The question here is at which share of Ga replaced by Al the volume per atom of GaBP2 (R3m) reaches 16.10 Å³, within 0.01 Å³. We answer it with PBE calculations in the unnamed plane-wave code. Only a fixed set of settings is available for runs, namely 0, 33.3, 66.7 and 100 %.

The first result, at 66.7 %, is 16.16 Å³. That is too high, and from one run we cannot tell which way to go, so the second run is at 33.3 %. It gives 16.13 Å³. We are closer but not yet there, so the next run goes further, to 0 %. It gives 16.10 Å³. With that, the result is inside the tolerance and no further runs are needed.